## What biaxial strain in the (001) plane gives NiCu3 (C2/m) the volume per atom we want?

At which biaxial strain in the (001) plane does the volume per atom of NiCu3 (C2/m) reach 11.113 Å³, give or take 0.009 Å³? Calculations with PBEsol in VASP can answer that. The possible settings are 0, +0.75, +1.5 and +2.25 %. Runs at other values are not an option.

A first calculation at +2.25 % yields 11.225 Å³. With the current value too high, we can use a simple physical fact. Stretching a crystal usually gives it more volume. Following this, the search moves to +1.5 % and obtains 11.171 Å³. A linear estimate from the last two runs points to about +0.69 %. The nearest setting we can use is +0.75 %, and it gives 11.110 Å³. That is within the tolerance, so the search ends here after three runs.

The following table gathers the runs from start to finish, in the order they were made.

```
strain (%)	volume per atom (Å³)
2.25	11.225
1.5	11.171
0.75	11.110
```